## Finding the pressure at which TiTaRu2 (Heusler) reaches a given lattice parameter a

The task is to determine at which pressure the lattice parameter a of TiTaRu2 (Heusler) comes to 6.161 Å within 0.005 Å. Each run is a PBE calculation in Quantum ESPRESSO. Only the settings 0, 3, 6 and 12 GPa are open to calculation, so the search proceeds over this list alone.

At 0 GPa, the starting point, the result is 6.256 Å. At this stage the value is too high. It is known that pressure usually shortens the lattice parameters, and so the setting 6 GPa should bring the value closer to the target. The run gives 6.206 Å. If the last two results are joined by a straight line, the target falls at about 11.4 GPa. We calculate at 12 GPa, the available setting nearest to it, and get 6.160 Å. The result lies within the tolerance, and the search for 6.161 Å is complete after three runs.